The aim is a crystal with a substitution energy of 4.492 eV, within 0.200 eV, chosen from 15 zinc-doped crystals. Candidates are calculated one by one with PBEsol in VASP. From earlier calculations I already know the distance to the site's neighbours of each candidate:

```
candidate,crystal structure,defect,mean distance to neighbours (Å)
Li2CdSiGe2,R3m,"Zn-doped, cell of 24 atoms",2.91
AlBP2,P-4m2,"Zn-doped, cell of 32 atoms",2.30
GaSb,zinc blende,"Zn-doped, cell of 32 atoms",2.60
CoNi3Si8,Pmmm,"Zn-doped, cell of 24 atoms",2.45
Na3In2Ag,Fd-3m,"Zn-doped, cell of 24 atoms",2.90
SiC,wurtzite,"Zn-doped, cell of 36 atoms",2.04
Nb5Si3,I4/mcm,"Zn-doped, cell of 32 atoms",2.79
Li3SbS3,R-3,"Zn-doped, cell of 28 atoms",2.52
CaMg3,Fm-3m,"Zn-doped, cell of 32 atoms",3.10
Al7Ga,Cmmm,"Zn-doped, cell of 32 atoms",2.83
LaAlSi,I4_1md,"Zn-doped, cell of 30 atoms",2.44
Al2SiO5,P-1,"Zn-doped, cell of 32 atoms",2.03
ScGaInN3,P3m1,"Zn-doped, cell of 24 atoms",2.22
Al2In3Sb3As2,R3m,"Zn-doped, cell of 30 atoms",2.59
AlGaSbAs,R3m,"Zn-doped, cell of 28 atoms",2.52
```

Among zinc-doped crystals, a larger distance to the site's neighbours has mostly gone with a lower substitution energy in earlier results, so I let that steer the search.

My first choice is Zn-doped Li2CdSiGe2, with a result of 1.126 eV. That is too low, so I turn to a crystal with a smaller distance to the site's neighbours: Zn-doped AlBP2, at 2.30 Å. It gives 0.720 eV. The result for Zn-doped AlBP2 moved away from the target, against the rule of thumb, so the distance to the site's neighbours is not all that matters. I carry on with the search. Since the value lies below the target, I choose a crystal with a smaller distance to the site's neighbours. This is Zn-doped Al2SiO5 (2.03 Å), which gives 6.196 eV. A linear estimate from the last two runs gives a distance to the site's neighbours of about 2.11 Å. The closest candidate still available is Zn-doped SiC, at 2.04 Å, and it comes out at 4.385 eV. The result lies within the tolerance of the target, which makes this the crystal I wanted.